The task is to pick, from 11 crystals of space group P-3m1, the one whose density is 5.6 g/cm³ within 0.2 g/cm³. We work through the candidates one by one, using PBE in VASP.

Each candidate's mean atomic mass is known in advance and appears in the table.

| candidate | mean atomic mass (u) |
|---|---|
| Nb5N | 80 |
| Si2P3 | 30 |
| Si3Ge2 | 46 |
| Al4GaRu2 | 54 |
| ZrPd3Ge2 | 93 |
| MnRuN2 | 46 |
| ScAlN2 | 25 |
| Ta4H | 145 |
| Te2Br3 | 99 |
| Sn2Bi2S | 137 |
| Pt2Se3 | 125 |

Among crystals of space group P-3m1, earlier results show that the density is mostly higher when the mean atomic mass is higher. This guides our choice of candidate.

The first candidate is Ta4H, and its density comes out as 15.7 g/cm³. To bring the value down toward the target, we try Si2P3, with a lower mean atomic mass of 30 u. The result is 3.0 g/cm³. If the mean atomic mass and the result were linked by a straight line, the target would sit at about 54 u. We choose Al4GaRu2, whose mean atomic mass of 54 u is closest, and get 5.7 g/cm³. We are now close enough to the target of 5.6 g/cm³, and this crystal is the one we wanted.